Among 9 crystals of space group P-3m1 that contain carbon, one is sought whose volume per atom equals 6.2 Å³ within 0.4 Å³. The candidates are calculated one after the other with r2SCAN+rVV10 in VASP 6.6.1.

For each candidate, the already known mean atomic mass is listed below.

```
candidate  mean atomic mass (u)
Sc2CCl2                      35
Ge3C                         57
K2PtC2                       59
HC                            7
SiGeC                        38
GePbC                        97
Cs2PtC2                      97
Rb2PtC2                      78
GeSnC                        68
```

Since earlier results for crystals of space group P-3m1 that contain carbon show that a higher mean atomic mass mostly accompanies a larger volume per atom, this relation serves as a guide in choosing among the candidates.

The first crystal calculated is Ge3C, with a result of 17.5 Å³.

To lower the result, the search moves to a lower mean atomic mass: HC, with 7 u, gives 6.3 Å³.

As this agrees with the target value of 6.2 Å³ within the tolerance, this crystal is the one sought.